I used PBEsol+D3 in GPAW to find which of 15 crystals that contain oxygen reaches a minimum direct gap of 2.2 eV. The tolerance was 0.2 eV, and each run covered one candidate. The geometries come from an earlier relaxation with PBE. That is not the method behind the values here. Each candidate's mean atomic mass is already available. I list them below.

<table>
<tr><th>candidate</th><th>structure</th><th>mean atomic mass (u)</th></tr>
<tr><td>Si2GeO6</td><td>C222</td><td>25.0</td></tr>
<tr><td>Cd2SeSO8</td><td>Pm</td><td>38.7</td></tr>
<tr><td>SiO2</td><td>C2/c</td><td>20.0</td></tr>
<tr><td>MgZn3O4</td><td>Pmm2</td><td>35.6</td></tr>
<tr><td>SnSiO4</td><td>Cmmm</td><td>35.1</td></tr>
<tr><td>SiP2O7</td><td>P6_3/m</td><td>20.2</td></tr>
<tr><td>ZnBeO2</td><td>Pmn2_1</td><td>26.6</td></tr>
<tr><td>SiSb2O7</td><td>P6_3/m</td><td>38.4</td></tr>
<tr><td>Si2As2O</td><td>Cmc2_1</td><td>44.4</td></tr>
<tr><td>Mg2Al3GaO8</td><td>C2/m</td><td>23.4</td></tr>
<tr><td>MgO</td><td>wurtzite</td><td>20.2</td></tr>
<tr><td>KBiO2</td><td>R-3m</td><td>70.0</td></tr>
<tr><td>Ge3SnO8</td><td>Cmmm</td><td>38.7</td></tr>
<tr><td>SiO2</td><td>rutile</td><td>20.0</td></tr>
<tr><td>Zn2Al2GaInO8</td><td>Pm</td><td>35.5</td></tr>
</table>

I went by a trend seen in earlier results for crystals that contain oxygen. Those with a higher mean atomic mass mostly have a smaller minimum direct gap.

1. The search began with Ge3SnO8. That gives 0.8 eV.
2. This falls short. ZnBeO2 has a lower mean atomic mass, 26.6 u, so I tried it next. It gives 2.2 eV.

That matches the target of 2.2 eV. The search ends with this crystal, after two runs.